For HfSeS (P2_1/m), the strain along [001] under uniaxial stress is to be found at which the transverse strain equals -0.311 % to within 0.030 %. The question is answered by calculations with r2SCAN+rVV10, using VASP. No settings other than -1.6, -0.8, +0.8 and +1.6 % were considered in the calculations.

The first run, at -0.8 %, gives 0.165 %.

The next run used +0.8 %, which gave -0.160 %. This setting was chosen on the side indicated by physics, since a crystal that is stretched in one direction usually shrinks across it and the preceding value was too high.

A linear estimate through the last two results gives about +1.54 %. The closest available setting, +1.6 %, is used next and yields -0.317 %.

The deviation from the target is within the tolerance. The search was therefore closed.